Which of these 12 crystals of space group Ama2 has a mean nearest-neighbour distance of 2.603 Å, give or take 0.020 Å? We go through them one by one, computing the mean nearest-neighbour distance with PET-OMAD-S in UPET. Here is the mean atomic mass for each candidate, known before we start:

```
candidate      mean atomic mass (u)
CdCu2SnTeSe3                  90.34
Cu2AuSn                      110.69
Cd2SiSnAs4                    83.91
TaNbC2                        74.47
Ga2HgS4                       66.90
AlGaInBiSb4                  113.44
WMo                          139.90
AlGaIn2N4                     47.80
Zn2SnPbSb2As2                106.25
Ta2PtW                       185.20
GaInAg2Te4                   113.84
Al2CdTe2Se2                   82.79
```

Among earlier results for crystals of space group Ama2, those with a higher mean atomic mass mostly have a larger mean nearest-neighbour distance, so that is what guides the choice here. First up is AlGaInBiSb4, which gives 2.739 Å. The result is too high, so a crystal with a lower mean atomic mass comes next: CdCu2SnTeSe3, with a mean atomic mass of 90.34 u. It gives 2.466 Å. A straight line through the last two results puts the target at a mean atomic mass of about 101.93 u. Among the candidates left, Zn2SnPbSb2As2 comes nearest with 106.25 u, and it gives 2.549 Å. The value is too low. The next choice is therefore Cu2AuSn, which has a higher mean atomic mass of 110.69 u, and its result is 2.611 Å. So this is the crystal we were looking for.